## Finding a target longitudinal speed of sound among crystals that contain cobalt

Which of 12 crystals that contain cobalt has a longitudinal speed of sound of 5.943 km/s, within 0.050 km/s? The longitudinal speed of sound is calculated with PET-OMat-S in UPET, one candidate at a time. The mean atomic mass of each candidate is already known. The table lists it.

```
candidate             mean atomic mass (u)
Nb2MnCo3 (P6_3/mmc)                   69.6
CoNiSi2Ge2 (R3m)                      53.2
Fe3Co2Pd (P4/mmm)                     65.3
TiAlCoW (Pmmm)                        79.4
TiTaCoRu (Pmmm)                       97.2
Co4Pd (I4/mmm)                        68.4
Al6Co3PtRu2 (P4/mmm)                  61.3
Al6Co3Ni2Ag (P-3m1)                   47.0
Co6PtRh4Ir (P1)                       96.0
NbCo4W (F-43m)                        85.4
CoNiPd2Pt2 (P2_1/m)                  120.1
Hf2CoNi3Si4 (P-4m2)                   70.4
```

In earlier results for crystals that contain cobalt, the mean atomic mass and the longitudinal speed of sound mostly move in opposite directions. A higher mean atomic mass thus points to a lower longitudinal speed of sound. This guides the choice.

For Fe3Co2Pd, the first candidate, the longitudinal speed of sound is 5.477 km/s. The result is too low. We turn to a lower mean atomic mass and choose CoNiSi2Ge2 (53.2 u). It yields 5.453 km/s. The calculation for CoNiSi2Ge2 moved away from the target. So the rule based on the mean atomic mass does not always hold. The search proceeds. Since the result is too low, Al6Co3Ni2Ag comes next. Its mean atomic mass of 47.0 u is lower. The calculation gives 5.961 km/s. This is the crystal that was sought.